The volume per atom of Li2AuSn (F-43m) as a function of pressure

For Li2AuSn (F-43m), we search for the pressure that gives a volume per atom of 15.61 Å³ within 0.10 Å³. The runs use TPSS in VASP. Calculations are available only at 0, 4, 8 and 16 GPa.

A first run at 0 GPa yields 17.23 Å³. So far the value is too high. The next setting is 4 GPa, chosen because pressure lowers the volume per atom. It gives 16.26 Å³. A linear estimate from the last two runs gives about 6.7 GPa. We run at 8 GPa, the closest setting, and obtain 15.54 Å³. The tolerance is met, and the search ends here.